In this example we had 11 crystals that contain titanium and wanted to find one with a density of states near the Fermi level of 0.23 states/eV per atom, within 0.02 states/eV per atom. We calculated the density of states near the Fermi level with r2SCAN in the unnamed plane-wave code, one candidate at a time. The mean atomic mass of each candidate was known beforehand and is listed below.

| candidate | mean atomic mass (u) |
|---|---|
| Hf2TiN (Cmmm) | 105 |
| TiTa2N3 (Amm2) | 75 |
| TiPdSi2 (Pmmm) | 53 |
| TiTaCN (P-6m2) | 64 |
| TiNbPb2O6 (P4/mmm) | 65 |
| BaSrTiNbO6 (F-43m) | 46 |
| ZrHfTiN3 (Imm2) | 60 |
| TiTaAl2 (I4/mmm) | 71 |
| TiTaMo2 (P4mm) | 105 |
| TiMo3 (Cmmm) | 84 |
| HfTi3C4 (P4/mmm) | 46 |

From earlier results we knew that, for crystals that contain titanium, the density of states near the Fermi level mostly rose with the mean atomic mass. So when we needed a higher density of states near the Fermi level, we looked at candidates with a higher mean atomic mass.

The search started with TiTa2N3. The calculation gave 0.49 states/eV per atom.

The result was above the target. We therefore picked TiPdSi2, with a lower mean atomic mass of 53 u, and got 0.45 states/eV per atom.

The last value was too high, so we looked for a lower mean atomic mass. With 46 u, BaSrTiNbO6 fit, and it gave 0.22 states/eV per atom.

Since this matched the target of 0.23 states/eV per atom closely enough, we had found the crystal we wanted.